Using PBEsol in VASP, we calculate the ionisation energy of 12 films with (11-20) faces one by one until one reaches 5.653 eV, within 0.060 eV. Values of the mean nearest-neighbour distance for all candidates, known from earlier calculations, are given here.

| candidate | crystal structure | film | mean nearest-neighbour distance (Å) |
|---|---|---|---|
| CaZn2SbAs(11-20) | P3m1 | 8.5 Å | 2.6067 |
| Mg5TeS4(11-20) | R-3m | 5.7 Å | 2.5609 |
| Zn2TeS(11-20) | R3m | 4.0 Å | 2.3293 |
| AlGaAsN(11-20) | R3m | 3.6 Å | 1.9716 |
| MgPbSeS(11-20) | P-6m2 | 7.9 Å | 2.6381 |
| CaHfO2F2(11-20) | R3m | 3.7 Å | 2.0408 |
| GaInAsN(11-20) | R3m | 5.4 Å | 2.1521 |
| SnPb4Te4Se(11-20) | R3m | 9.1 Å | 2.9639 |
| Ga2In2Sb3P(11-20) | – | 9 Å, P at the surface | 2.5409 |
| Zn4HgTe5(11-20) | R3m | 8.7 Å | 2.6094 |
| Pb2TeS(11-20) | R-3m | 8.7 Å | 2.8122 |
| Ga2InP3(11-20) | P3m1 | 7.9 Å | 2.3624 |

Earlier data on films with (11-20) faces show a tendency that helps here. Those with a larger mean nearest-neighbour distance mostly have a lower ionisation energy, and the next candidate is chosen accordingly.

For GaInAsN(11-20), the first candidate, the calculated ionisation energy is 4.700 eV. That is too low, so the next candidate has a smaller mean nearest-neighbour distance: AlGaAsN(11-20), with 1.9716 Å. It gives 5.656 eV. That is within the tolerance of the target, and this crystal is the one we wanted.